So we have 11 crystals of space group P4/mmm to pick from. Target effective electron mass: 0.09 mₑ, tolerance 0.01 mₑ. Calculations are PBEsol in FLEUR, one crystal at a time. The geometries here were relaxed with PBE first. These calculations used them as they were. The table below shows the minimum direct gap for each candidate. We have these from earlier calculations.

| candidate | minimum direct gap (eV) |
|---|---|
| Cs3Rb2Cl5 | 4.7 |
| LiSn2BiO6 | 2.5 |
| Ba3Ti2SnO9 | 1.9 |
| YAlN2 | 0.3 |
| ScInN2 | 0.6 |
| LiCuCl2 | 1.7 |
| Ba2TiPbO6 | 1.0 |
| CsPbBr2Cl | 1.7 |
| RbSrIBr2 | 3.8 |
| Cs3Tl2Cl5 | 3.6 |
| RbGeIBr2 | 0.4 |

In crystals of space group P4/mmm, earlier results link the two. A larger minimum direct gap mostly means a larger effective electron mass. We let that steer the choice.

Start with Cs3Tl2Cl5. It comes out at 0.45 mₑ.

That's above the target. We go for a smaller minimum direct gap: RbGeIBr2, with 0.4 eV. Result: 0.08 mₑ.

That is close enough to 0.09 mₑ. We are done after two runs.